Screening lead vacancies for a chosen defect formation energy

The task is to find which of 13 lead vacancies reaches a defect formation energy of 0.985 eV ±0.100 eV. Candidates are run one by one with PBEsol in GPAW 26.7.0. The maximum shift of a host atom of every candidate is already known from previous calculations:

```
candidate,crystal structure,defect,max. shift of a host atom (Å)
Li3Pb,Fm-3m,"Pb vacancy, cell of 31 atoms",0.201
SnPbO3,cubic perovskite,"Pb vacancy, cell of 39 atoms",0.157
SiPbC2,P3m1,"Pb vacancy (site 2 of 3), cell of 35 atoms",0.156
Pb2SeS,R-3m,"Pb vacancy, cell of 27 atoms",0.176
Sn2Pb2SeS3,Cm,"Pb vacancy (next to 5 S and 1 Se), cell of 31 atoms",0.172
SnPb3Te4,Pm-3m,"Pb vacancy, cell of 31 atoms",0.051
SiGe2Pb,R3m,"Pb vacancy, cell of 27 atoms",0.827
Ge7Pb,P3m1,"Pb vacancy, cell of 31 atoms",0.793
SnPbTeS,R3m,"Pb vacancy, cell of 27 atoms",0.246
Pb2TeSe,C2/m,"Pb vacancy (next to 2 Se and 4 Te), cell of 23 atoms",0.226
CdPbTeSe,R3m,"Pb vacancy, cell of 27 atoms",0.136
PbS2,I4/mcm,"Pb vacancy, cell of 23 atoms",0.253
Li4PbSe2I2,P4/mmm,"Pb vacancy, cell of 35 atoms",0.088
```

Earlier results for lead vacancies show that a larger maximum shift of a host atom mostly goes with a lower defect formation energy, which guides the choice here.

First candidate the Pb vacancy in Li4PbSe2I2, result 2.551 eV. Too high. A larger maximum shift of a host atom should help, so the Pb vacancy in PbS2 (0.253 Å) comes next and yields 0.619 eV. Linear estimate: the target sits at a maximum shift of a host atom near 0.222 Å. Of the remaining candidates, the Pb vacancy in Pb2TeSe (0.226 Å) is closest, giving 1.838 eV. Above the target. A larger maximum shift of a host atom is tried with the Pb vacancy in SnPbTeS (0.246 Å), which gives 1.016 eV. That is the one, so no further candidates need to be checked.